We screened 13 crystals that contain niobium for an elastic constant C33 of 853.0 GPa, within 20.0 GPa, by calculating one candidate at a time with PBEsol in VASP.

The following table lists the candidates together with their volume per atom, taken from earlier calculations.

```
candidate          volume per atom (Å³)
Nb2RuC (P6_3/mmc)                 13.52
NbCoRu2 (P4/mmm)                  13.40
Nb2CN (P4/mmm)                    10.74
TaNbRu6 (P4/mmm)                  14.29
HfNbSi2 (P4/mmm)                  17.52
NbVN2 (P-6m2)                      9.56
NbPt3 (P6_3/mmc)                  15.37
NaNbO3 (R-3)                      12.80
Nb2B (CdI2 type)                  14.34
NbPtMo2 (P4/mmm)                  15.67
TiNbN2 (P4/mmm)                    9.95
TaNbN2 (P-3m1)                    10.59
NbPdSi (P-62m)                    14.86
```

Earlier results for crystals that contain niobium showed that those with a larger volume per atom mostly had a lower elastic constant C33. This trend guided the choice of candidates.

The calculation for Nb2RuC, the first candidate, yielded 470.9 GPa.

The value lay below the target, and the search moved to a smaller volume per atom. The candidate NbVN2, with a volume per atom of 9.56 Å³, gave 852.6 GPa.

This crystal was therefore identified as the one sought, and the search ended after two runs.